**Finding the strain along [001] under uniaxial stress that gives AlCu (C2/m) the wanted mean nearest-neighbour distance**

For AlCu (C2/m), we search for the strain along [001] under uniaxial stress that gives a mean nearest-neighbour distance of 2.4751 Å within 0.0007 Å, calculating each setting with MACE-MPA-0 in MACE. Keep in mind that calculations are available only at 0, +1.5, +3 and +4.5 %, so the answer has to be one of these settings.

At 0 %, the first calculation yields 2.4675 Å. So far the result is too low. Recall that stretching a crystal usually moves its atoms apart. Following that, we try +1.5 % next and obtain 2.4754 Å. The result lies within the tolerance, and we are done. For the record, interpolation between the runs places exactly 2.4751 Å near +1.44 %.